For SiC (P3m1), the band gap should reach 1.87 eV, within 0.01 eV. The strain along [0001] under uniaxial stress needed is found with LDA in CP2K 2026.2. Relaxation of the structures was done separately, with PBEsol. The choice is limited to 0, +1.5, +3 and +4.5 %, since runs are possible only there.

The first run, at +4.5 %, gives 1.80 eV.

Too low at the end of the range: the first run leaves only one side to search. Running +3 % next gives 1.87 eV.

That is close enough to 1.87 eV. The search needed two runs in all.